We ask at which strain along [001] under uniaxial stress the effective electron mass of Zr3HfO8 (P-4m2) reaches 0.897 mₑ, within 0.006 mₑ, and answer this with calculations using PBE in VASP. Only the settings 0, +1.2, +2.4 and +3.6 % enter the calculations, so the answer must come from among them.

Starting at 0 %, we find 0.887 mₑ. The initial run, at the extreme setting, undershoots. Since nothing lies further out, the search continues inward with +1.2 %, which returns 0.916 mₑ. The search ends without a match. Settings 0 % and +1.2 % bracket the target of 0.897 mₑ, yet both miss it by more than the tolerance. The nearer result belongs to 0 %, at 0.887 mₑ, and a straight line through the two results crosses the target at about +0.4 %.